## Screening crystals of space group I4/mmm for a target elastic constant C12

Which of 14 crystals of space group I4/mmm has an elastic constant C12 of 36 GPa, within 8 GPa, is determined by calculating the elastic constant C12 of one candidate at a time with SevenNet-0 in SevenNet.

The table below lists the volume per atom of each candidate, taken from earlier calculations.

| candidate | volume per atom (Å³) |
|---|---|
| Ti4CN2 | 11.0 |
| SrCaBi | 37.1 |
| Hf2TiC3 | 11.9 |
| Ta2Mo3 | 16.8 |
| CsRb3H2Br2 | 41.6 |
| Sr4As2O | 28.0 |
| Mg4CuSe5 | 20.4 |
| Sr4Bi2O | 32.2 |
| Ni5Au3 | 13.7 |
| Sr4Sb2O | 30.9 |
| Pt2Ru3 | 14.9 |
| TiAu8 | 17.8 |
| ZrAl8Co4 | 13.9 |
| Sr4P2O | 26.8 |

Within crystals of space group I4/mmm, earlier results associate a larger volume per atom mostly with a lower elastic constant C12, which guides the choice.

The first candidate is Hf2TiC3, with a calculated elastic constant C12 of 213 GPa.

Since the value exceeds the target, the search moves to a larger volume per atom and takes SrCaBi (37.1 Å³). Its result is 17 GPa.

From the last two results, a linear estimate locates the target at a volume per atom of about 34.7 Å³. Sr4Bi2O, at 32.2 Å³, is the closest candidate left and gives 24 GPa.

A straight line through the last two results places the target at a volume per atom of about 23.8 Å³. Of the remaining candidates, Sr4P2O comes closest, at 26.8 Å³, and gives 28 GPa.

This lies within the tolerance, which identifies this crystal as the one sought.